We want the volume per atom of TaIrGe (half-Heusler) to be 17.82 Å³, within 0.04 Å³. The question is which biaxial strain in the (110) plane gives this. Calculations with PBEsol in the unnamed plane-wave code answer it. Calculations are available only at -2, -1, 0, +1 and +2 %.

The first setting is 0 %. The value there is 17.66 Å³. The value so far is too low. We know that stretching a crystal usually gives it more volume. So the next setting is +1 %, on the side this points to. It gives 17.84 Å³.

This meets the target of 17.82 Å³ within the tolerance. The search took two runs. Between the runs, interpolation puts the exact value of 17.82 Å³ at about +0.89 %.